For Zr2HfTiO8 (Cmm2), we ask which biaxial strain in the (001) plane gives a mean nearest-neighbour distance of 2.0399 Å, with a tolerance of 0.0008 Å, and answer it with PBE runs in Quantum ESPRESSO 7.5. Runs can be performed at 0, +0.8, +1.6 and +2.4 %, but not at any intermediate setting.

We start at +1.6 %, which gives 2.0420 Å. So far the value is too high. We know that stretching a crystal usually moves its atoms apart, so the search continues with 0 % and obtains 2.0335 Å.

With the target between the values at 0 % and +1.6 %, we run at +0.8 % and get 2.0380 Å. The search ends without a match. Results for +0.8 % and +1.6 %, two adjacent settings, enclose 2.0399 Å but both miss the tolerance. We report +0.8 %, at 2.0380 Å, as the closest, and estimate from a straight line that the target would be reached at about +1.18 %.